**The pressure required for a target mean nearest-neighbour distance in Ti (bcc)**

At which pressure does Ti (bcc) attain a mean nearest-neighbour distance of 2.7938 Å, to within 0.0020 Å? This was determined from EAM calculations performed with LAMMPS 22 Jul 2025. Calculations are available only at the following settings: 0, 1.5, 3 and 6 GPa.

The search started at 3 GPa with a result of 2.7775 Å.

It is known that pressure usually brings the atoms closer together. As the value so far was too low, the search moved to 1.5 GPa, where the result was 2.7860 Å.

A straight line through the last two runs reaches the target at about 0.1 GPa. The nearest available setting, 0 GPa, gives 2.7951 Å.

With 2.7951 Å at 0 GPa, the target of 2.7938 Å is reached after three runs.

The following table gathers the runs described above, arranged in the order in which they were made.

| pressure (GPa) | mean nearest-neighbour distance (Å) |
|---|---|
| 3 | 2.7775 |
| 1.5 | 2.7860 |
| 0 | 2.7951 |